**Tuning the in-plane stress of Si6GeC5 (P31m) by biaxial strain in the (0001) plane**

I ask at which biaxial strain in the (0001) plane the in-plane stress of Si6GeC5 (P31m) reaches 8.0 GPa, within 0.9 GPa, and answer it with PET-OMat-S calculations in UPET. The available settings are limited to -2, -1, +1 and +2 %. No other settings can be run.

At +1 % the result is 4.4 GPa.
Because more stretching needs more tensile stress, a value that is too low tells me which side to search. I choose +2 % and obtain 8.5 GPa.
The result 8.5 GPa at +2 % lies close enough to 8.0 GPa, and I stop here, having made two runs.
If I interpolate between the runs, exactly 8.0 GPa falls at roughly +1.88 %.